### A search by band gap among crystals that contain indium

Search among 12 crystals that contain indium for a band gap of 0.744 eV, within 0.050 eV. Each band gap is calculated separately, with PBE+D3(BJ) in CP2K. Before these calculations, the structures were relaxed with PBEsol.

The mean atomic mass is known for all of them. It is listed below.

```
candidate   structure  mean atomic mass (u)
Ga2InAsP2        Imm2                  65.2
Ga3In3AsP5         Cm                  65.3
InAuSeS           R3m                 105.7
InAlN2          P-6m2                  42.5
Zn2GaInO5    P6_3/mmc                  43.9
GaInAs2         F-43m                  83.6
Ga2InN3          P3m1                  49.4
GaIn3AsP3        Pmm2                  72.8
In7AsP6           R3m                  76.0
InAu             R-3m                 155.9
InCuSeS           R3m                  72.3
InAsO4         P3_121                  42.3
```

Among crystals that contain indium, earlier results link the two properties. When the mean atomic mass is higher, the band gap is mostly smaller. The choice follows this.

1. For InAu, the first candidate, the calculation gives 0.000 eV.
2. Too low. Next comes a crystal with a lower mean atomic mass, InAuSeS (105.7 u). Result: 0.000 eV.
3. The last result is too low. So a crystal with a lower mean atomic mass is next: InCuSeS, with 72.3 u. It gives 0.000 eV.
4. The result is below the target. So the next pick is InAsO4, with a lower mean atomic mass of 42.3 u. It gives 2.418 eV.
5. A straight line through the last two results puts the target at a mean atomic mass of about 63.1 u. Of the candidates left, Ga2InAsP2 comes nearest, at 65.2 u. It gives 0.704 eV.

This is the crystal that was sought.